### The biaxial strain in the (001) plane at which K3ZnH5 (I4/mcm) reaches a given mean nearest-neighbour distance

The question here is what biaxial strain in the (001) plane brings the mean nearest-neighbour distance of K3ZnH5 (I4/mcm) to 2.108 Å, within 0.001 Å. Runs with PBEsol in GPAW are used to find it. Calculations exist at -1.5, -0.75, 0, +0.75 and +1.5 %. Settings in between were not run.

The first run, at 0 %, gives 2.116 Å.

The value so far is too high. Since stretching a crystal usually moves its atoms apart, the next run uses −0.75 %, which gives 2.113 Å.

A straight line through the last two runs reaches the target at about −2.00 %. The nearest available setting is −1.5 %, which gives 2.109 Å.

That lies close enough to the target of 2.108 Å, so no further runs are needed.

The table below lists all of the runs described above, in the order in which they were made.

| strain (%) | mean nearest-neighbour distance (Å) |
|---|---|
| 0 | 2.116 |
| −0.75 | 2.113 |
| −1.5 | 2.109 |